At which pressure does the Fermi velocity of CrSb (NiAs type) come to 3.8 ×10⁵ m/s, within 0.1 ×10⁵ m/s? We settle this by calculations with PBEsol in the unnamed plane-wave code. Calculations are available only at the following settings: 0, 5, 10 and 15 GPa.

The search opens with a run at 0 GPa, which gives 4.4 ×10⁵ m/s. Starting at the limit of the range, the first run gave too high a value. The remaining settings all lie on one side of it. Of these, 10 GPa comes next. Its run gives 4.0 ×10⁵ m/s.

A linear estimate from the last two points puts the target near 15.0 GPa, so we run at 15 GPa, the closest setting, and obtain 3.8 ×10⁵ m/s. The result lies within the tolerance of the target value, so no further runs are needed.